Here I look among 11 crystals of two elements for one with a density of 3.56 g/cm³ within 0.20 g/cm³, calculating each candidate in turn with RPBE+D3(BJ) in VASP.

Known in advance is the mean atomic mass of each candidate, as follows.

| candidate | mean atomic mass (u) |
|---|---|
| InP (zinc blende) | 73 |
| ZnSe (zinc blende) | 72 |
| AlNi3 (Cu3Au type) | 51 |
| SnO2 (Pa-3) | 50 |
| LiF (CsCl type) | 13 |
| SiC (P6_3mc) | 20 |
| Al2O3 (P-3m1) | 20 |
| GaN (zinc blende) | 42 |
| ZnS (P6_3mc) | 49 |
| Si3N4 (P-43m) | 20 |
| BAs (Pmmm) | 43 |

Earlier results for crystals of two elements show that those with a higher mean atomic mass mostly have a higher density. I use this to choose the next candidate. The first candidate is InP. Its density is 5.20 g/cm³. The value is too high, so the next candidate is AlNi3, with a lower mean atomic mass of 51 u. It yields 8.56 g/cm³. The result for AlNi3 moved away from the target, against the rule of thumb. So the mean atomic mass is not all that counts, and I continue the search. To bring the value down I need a lower mean atomic mass, so I calculate LiF (13 u) and find 3.03 g/cm³. Too low. I move to a higher mean atomic mass and choose SiC (20 u), which gives 3.47 g/cm³. This crystal meets the requirement, and the search ends.